Using GPAW with PBEsol, we search for the share of Sr replaced by Ba at which the distance to the site's neighbours of SrAl2 (cubic Laves) equals 3.4780 Å to within 0.0010 Å. The settings open to us are limited to 0, 6.25, 12.5 and 25 %, so only these can be considered.

We start with 12.5 % and obtain 3.4748 Å. The result falls short of the target, and we do not yet know which way to go. So we try 6.25 %, where the value is 3.4680 Å. The last step went the wrong way, so we try 25 %, on the other side. This gives 3.4775 Å. The result is within the tolerance of the target value, so no further runs are needed. In total the search took three runs.